### Search among crystals with the rock-salt structure for a given effective electron mass

Among 9 crystals with the rock-salt structure, the search is for one with an effective electron mass of 0.14 mₑ within 0.01 mₑ, using SCAN calculations in GPAW 26.7.0, one candidate at a time. Earlier calculations give the band gap of each candidate, as listed below.

```
candidate	band gap (eV)
PbS	0.585
KF	6.948
KCl	5.879
PbSe	0.541
KI	4.586
CsF	6.036
LiCl	7.271
MgSe	2.474
KBr	5.070
```

Guiding the choice is a trend seen in earlier results for crystals with the rock-salt structure, where a larger band gap mostly goes with a larger effective electron mass. For KF, the first candidate, the effective electron mass comes out as 0.54 mₑ. Too high. Next comes PbSe, whose band gap is smaller, at 0.541 eV, and its result is 0.14 mₑ. With this result, the crystal sought has been found.